Among 11 crystals of space group Pm, a crystal with a mean nearest-neighbour distance of 1.98 Å, within 0.02 Å, is sought. Candidates are calculated one after the other with PBE in VASP.

Each candidate is listed below with its mean atomic mass, which was known beforehand.

```
candidate    mean atomic mass (u)
Fe4CoNi4Pt                     71
Re3MoSb2S4                    103
LiNbSO                         37
Zr3TiS2O6                      40
V3Sb3N8                        45
Zr2Mo2Si3Ge                    66
Ti2NbMoO8                      34
Hf4W2C3N3                      97
Zr3TiSe2O6                     48
MgZnSeS                        50
Zn8SeS7                        52
```

The selection is guided by a trend seen in earlier results for crystals of space group Pm: where the mean atomic mass is higher, the mean nearest-neighbour distance is mostly larger as well. A first calculation was made for Fe4CoNi4Pt, giving 2.52 Å. That is too high, so the next candidate should have a lower mean atomic mass: Ti2NbMoO8, with a mean atomic mass of 34 u. It gives 1.98 Å. Since this crystal meets the target, it is taken as the result of the search, which required two runs.